**Target band gap of SiCO4 (I4_1md): determination of the strain along [110] under uniaxial stress**

Target: a band gap of 7.05 eV for SiCO4 (I4_1md), within 0.01 eV, set by strain along [110] under uniaxial stress. Runs use HSE06@PBE in GPAW. Before these calculations, each structure was relaxed with r2SCAN. Runs can be performed at -2.4, -1.2, 0, +1.2 and +2.4 % and at no other setting.

At 0 %, the first result is 7.10 eV.

This is too high, and one run does not show which way to go, so a second run follows at −2.4 %. It gives 7.15 eV.

The last two runs, joined by a straight line, reach the target at about +2.4 %. The run at +2.4 %, the nearest setting, yields 7.00 eV.

By a straight line through the last two results, the target lies at about +0.8 %. Run at the nearest setting, +1.2 %: 7.05 eV.

The target 7.05 eV is met within the tolerance, which ends the search after four runs.